The task is to pick out, from 9 crystals of space group P-6m2 that contain gold, a crystal whose density is 9.6 g/cm³ within 0.1 g/cm³. Each candidate is calculated in turn with PBE, using CP2K 2026.2.

For every candidate the mean atomic mass is already available, as shown in the following table.

\begin{tabular}{lr}
\hline
candidate & mean atomic mass (u) \\
\hline
AgAuSn2 & 136 \\
Au2SnBi & 180 \\
In2Ni3Au & 100 \\
Ag2AuSn & 133 \\
In2AuSn & 136 \\
NiAuSn2 & 123 \\
Mg2ZnCdAgAu & 89 \\
AgAu2Sn & 155 \\
Mg2Zn2AgAu & 81 \\
\hline
\end{tabular}

Earlier results for crystals of space group P-6m2 that contain gold show that those with a higher mean atomic mass mostly have a higher density, so I used that to guide the choice.

1. I started with NiAuSn2, which gave 9.9 g/cm³.
2. Too high, so the search moved to a lower mean atomic mass. The next candidate, In2Ni3Au with 100 u, gave 9.7 g/cm³.

Since that is close enough to 9.6 g/cm³, this crystal is the one the search was meant to find, and the search ends after two runs.